Suppose a lattice parameter a of 7.89 Å is required, within 0.03 Å. Which of 12 crystals of space group Fm-3m that contain oxygen provides it? We calculate candidates one at a time, using MACE with MACE-MPA-0.

Already available for each candidate is its mean atomic mass, as listed here.

| candidate | mean atomic mass (u) |
|---|---|
| Sr2FeBiO6 | 53.6 |
| Sr2LaHfO6 | 58.9 |
| Ba2AlRuO6 | 49.9 |
| Ba2CaOsO6 | 60.1 |
| KLaTa2O6 | 63.6 |
| Ca2MgWO6 | 38.4 |
| Sr2MgTeO6 | 42.3 |
| Sc2ZrCoO6 | 33.6 |
| Ba2ZrTaO6 | 64.3 |
| Ba2ZnSO6 | 46.8 |
| NaNdTa2O6 | 62.5 |
| Ba6GeSnO2 | 104.7 |

Among crystals of space group Fm-3m that contain oxygen, earlier results show that the lattice parameter a is mostly larger where the mean atomic mass is higher. This rule guides the search. Starting with Sr2MgTeO6, the calculation gives a lattice parameter a of 8.02 Å. Too high, then. Next is Ca2MgWO6, whose mean atomic mass of 38.4 u is lower, and it yields 7.90 Å. With this crystal the search ends after two runs.